Search among films with (010) faces for a given electron affinity

Task: among 15 films with (010) faces, find one with an electron affinity of 2.969 eV ± 0.080 eV. Candidates are calculated one by one with PBEsol in VASP 6.6.1.

Values of band gap for the candidates are known from earlier calculations and are given in the following table.

```
candidate	crystal structure	film	band gap (eV)
ZrO2(010)	Pca2_1	15.2 Å	3.40
LaTaO4(010)	C2/c	11.4 Å	3.88
Ga3AsP2(010)	Cm	5.8 Å	0.29
GaHO2(010)	Pnma	7.4 Å	2.55
Ga2InAs3(010)	Cmc2_1	10.6 Å	0.82
InBiS3(010)	P2_1/m	3.9 Å	2.11
TaInO4(010)	P2/c	11.6 Å	3.08
TiSnO4(010)	Cmmm	13.3 Å	1.84
TaNbO5(010)	Cm	9.6 Å	2.09
In3SbAsP(010)	Imm2	10.9 Å	0.49
HfTiSe4(010)	Pc	12.9 Å	0.55
GaAlP2(010)	Pmc2_1	13.3 Å	1.53
ZnCd3HgTe5(010)	Cm	6.8 Å	1.36
MgZnO2(010)	Pmmn	4.2 Å	2.15
Ga2InAsP2(010)	Imm2	18.0 Å	0.53
```

Among films with (010) faces, earlier results indicate that a larger band gap mostly goes with a smaller electron affinity. The choice of candidates was guided by this. Starting with In3SbAsP(010), an electron affinity of 4.171 eV is obtained. Above target, hence a candidate with a larger band gap: GaHO2(010) (band gap 2.55 eV) gives 4.157 eV. This is too high, so a crystal with a larger band gap is taken next: LaTaO4(010), with 3.88 eV. It gives 3.002 eV. With this result the search ends, since this crystal is the one being looked for.